**Finding the share of Cd replaced by Mg at which CdS (zinc blende) reaches a target lattice parameter a**

For CdS (zinc blende), the aim is to find the share of Cd replaced by Mg at which the lattice parameter a comes to 5.89 Å, within 0.01 Å, using HSE06 calculations in the unnamed plane-wave code. Only the settings 0, 25, 50, 75 and 100 % were available for the runs.

The first run, at 100 %, gives 5.66 Å. Because the opening run already used the outermost setting and came out too low, the search could move in one direction only. The next run used 75 %, with the result 5.72 Å.

A straight line through the last two runs reaches the target at about 4 %. The nearest available setting is 0 %, and it gives 5.89 Å. The tolerance is satisfied at this point, which concludes the search.